The question addressed here is which biaxial strain in the (0001) plane gives GaSe (R3m) an effective hole mass of 0.23 mₑ, to within 0.01 mₑ. Runs are carried out with PBE+D3(BJ) in VASP. The available runs are restricted to -2, -1, 0, +1 and +2 %.

The search begins at 0 %, where the value is 0.21 mₑ. That is too low, but which way to go is not yet known from one run. A trial at +1 % gives 0.17 mₑ. The change was in the wrong direction. A run on the opposite side, at −2 %, gives 0.27 mₑ. On a linear estimate from the two most recent runs, the target lies near −0.8 %. A run at −1 %, the nearest available setting, gives 0.24 mₑ. That lies within tolerance of the target of 0.23 mₑ, and the search stops after four runs.